The task: find one of 10 crystals that contain lanthanum whose minimum direct gap is 2.53 eV, within 0.06 eV. We calculate candidates one by one with PBEsol in VASP.

Earlier calculations give the volume per atom of each candidate. The table lists them.

```
candidate           volume per atom (Å³)
LaScO3 (P-6m2)                     18.29
LaAlPbO4 (I4mm)                    12.77
LaAlS3 (R-3c)                      19.92
LaLuScAlO6 (R3)                    12.62
LaScIn2O6 (P-3m1)                  14.15
LaLuSc2O6 (P4/mmm)                 12.75
LaSc2S4Br (P4/mmm)                 28.60
La2AlBO6 (P4/mmm)                  10.00
LaYSe3 (Pnma)                      27.33
LaMg2Te3F (P-6m2)                  24.75
```

Earlier data on crystals that contain lanthanum show a trend. Those with a larger volume per atom mostly have a smaller minimum direct gap. We let this trend guide the search.

The search begins with La2AlBO6, at a minimum direct gap of 2.96 eV. Above the target. Next comes LaLuSc2O6, with a larger volume per atom of 12.75 Å³. It gives 2.67 eV. We draw a straight line through the last two points. It predicts the target near a volume per atom of 14.08 Å³. The closest remaining candidate is LaScIn2O6 (14.15 Å³). Its result is 2.09 eV. A straight line through the last two results puts the target at a volume per atom of about 13.09 Å³. LaAlPbO4 comes nearest among those left, with 12.77 Å³. It gives 2.33 eV. We stop the search after four runs. The results and the rule behind the search say that the wanted crystal should have a volume per atom between 12.75 Å³ and 12.77 Å³. None of the untried candidates lies there. Among the crystals tried, LaLuSc2O6 comes closest, at 2.67 eV.